We used GPAW 26.7.0 with PBEsol to work out which share of Si replaced by Ge gave Si (diamond) a longitudinal speed of sound of 6.323 km/s, allowing 0.200 km/s either way. Only the settings 0, 25, 50, 75 and 100 % are admissible for the calculations.

Our first try was at 75 %, which came out at 5.618 km/s. That was too low, and from one run we could not tell which way to move, so we ran a second one at 100 %. It gave 5.005 km/s.

The linear estimate from the last two runs put the target at about 46 %, so we went to 50 %, the nearest available setting. That gave 6.339 km/s. This result was close enough to the target of 6.323 km/s, and the search ended after three runs.